This search covers 10 crystals that contain silicon. The target is a minimum direct gap of 4.4 eV, within 0.1 eV, calculated with PBE in VASP for one candidate at a time.

The table below gives the known mean atomic mass of every candidate.

```
candidate           mean atomic mass (u)
SiGeO4 (I4_1md)                    27.45
Hf2PdPtSiGe (Pmm2)                126.53
SiGeC4N8 (P-43m)                   18.63
SiSbAsO7 (P6_3)                    33.68
MgZnSi2O6 (Pmc2_1)                 24.18
Si7Ge (Pmm2)                       33.65
ZrSi3O8 (P2/m)                     25.29
Si5Ge3 (C2/c)                      44.79
Ga2In2SiO8 (C2/m)                  40.40
Si14GeSn (P-4m2)                   36.53
```

Within crystals that contain silicon, earlier data show that crystals with a higher mean atomic mass mostly have a smaller minimum direct gap. This is used to direct the search.

1. First, Si14GeSn is calculated, giving 0.3 eV.
2. Since the result is too low, SiGeC4N8 is chosen next for its lower mean atomic mass of 18.63 u. The result is 4.4 eV.

With the target at 4.4 eV, this result is close enough, and the search concludes with this crystal.